Goal: find the pressure at which the density of TiPd4Ge (P-6m2) reaches 10.71 g/cm³, within 0.03 g/cm³. Calculations with AM05 in VASP 6.6.1. The available settings are 0, 3, 6 and 9 GPa, and no others can be run.

The first calculation, at 0 GPa, returns 10.30 g/cm³. Current result: too low. Because pressure raises the density, 3 GPa is the setting to try next. The run gives 10.47 g/cm³. A straight line through the last two runs reaches the target near 7.2 GPa. Nearest available setting 6 GPa gives 10.62 g/cm³. Straight-line estimate: 7.8 GPa. Next run at 9 GPa, the nearest available, returns 10.76 g/cm³. No setting meets the target. 6 GPa and 9 GPa are neighbours, and 10.71 g/cm³ lies between their results, but neither result is within tolerance. The closest is 9 GPa at 10.76 g/cm³. A straight line between the two results reaches 10.71 g/cm³ at about 7.9 GPa.